For AlP (zinc blende), we look for the share of P replaced by As that brings the maximum zone-centre vibration frequency to 396 cm⁻¹, within 3 cm⁻¹. Each setting is calculated with PBEsol, using VASP 6.6.1. Only the following settings can be run: 0, 25, 50, 75 and 100 %.

At 25 % the result is 423 cm⁻¹. That is higher than wanted, but from one run the direction is unclear. A run at 50 % gives 413 cm⁻¹. A linear estimate through the two latest runs points to about 92 %. Taking the nearest setting, 100 %, we obtain 383 cm⁻¹. From the last two results, a straight line meets the target at roughly 78 %. The run at 75 %, the closest available, gives 395 cm⁻¹. The result falls within the tolerance. No further runs are needed.